The question was which of 16 crystals of space group P-3m1 had an elastic constant C11 of 326.5 GPa, within 20.0 GPa. We calculated the elastic constant C11 one candidate at a time, with PET-OMat-S in UPET.

The table shows the mean nearest-neighbour distance of the candidates, as found in earlier calculations.

```
candidate   mean nearest-neighbour distance (Å)
TaRu9W2                                  2.7137
BaCaSi4                                  2.6733
AlSb2P3                                  2.6937
ZrHf3Al4N8                               2.1396
NiPd                                     2.5306
Hf5VC4                                   2.2140
BaSnP2O8                                 1.7015
NbMoN2                                   2.1995
Cs2BaTiS4                                2.9774
Al2PdGe2                                 2.6518
Ni2Bi3                                   2.7513
ScMn2Sb2                                 2.7416
TiMoSe2                                  2.5849
LiMg2                                    3.0798
In2Pd9Sn                                 2.8469
Al3NiCu2                                 2.5192
```

For crystals of space group P-3m1, earlier data linked mean nearest-neighbour distance and elastic constant C11. A larger mean nearest-neighbour distance mostly came with a lower elastic constant C11. That guided which candidate we tried.

1. We started with ScMn2Sb2. It gave 70.2 GPa.
2. Below the target. A crystal with a smaller mean nearest-neighbour distance was needed. We took Hf5VC4 (2.2140 Å), which gave 326.3 GPa.

The crystal matched the target. We stopped here.